Which of 12 crystals that contain ruthenium has a density of states near the Fermi level of 0.80 states/eV per atom, to within 0.04 states/eV per atom? We calculate the density of states near the Fermi level with PBEsol in Quantum ESPRESSO 7.5, one candidate at a time. The mean atomic mass is already known for every candidate and is listed below.

\begin{tabular}{lrr}
\hline
candidate & structure & mean atomic mass (u) \\
\hline
Mn3In2Ru3C2 & P-4m2 & 72 \\
RuRe & R-3m & 144 \\
BaRu2P2 & I4/mmm & 80 \\
RuPbO3 & Cmcm & 71 \\
NiCuRu & Imm2 & 74 \\
NiRu3 & Pmmm & 90 \\
TaPtRu2 & Heusler & 145 \\
TiRu6Mo & P-6m2 & 94 \\
GaRu2Bi & P2\_1 & 120 \\
AlRuBi2O6 & C2/m & 64 \\
Cu3Ru & P4/mmm & 73 \\
RuMo3 & P2\_1/m & 97 \\
\hline
\end{tabular}

Among crystals that contain ruthenium, a higher mean atomic mass has mostly gone together with a higher density of states near the Fermi level in earlier results, and we use this to choose.

We calculate RuRe first and obtain 0.98 states/eV per atom. The result lies above the target. We therefore move to GaRu2Bi, with a lower mean atomic mass of 120 u, and obtain 0.78 states/eV per atom. So this crystal is the answer, matching 0.80 states/eV per atom closely enough.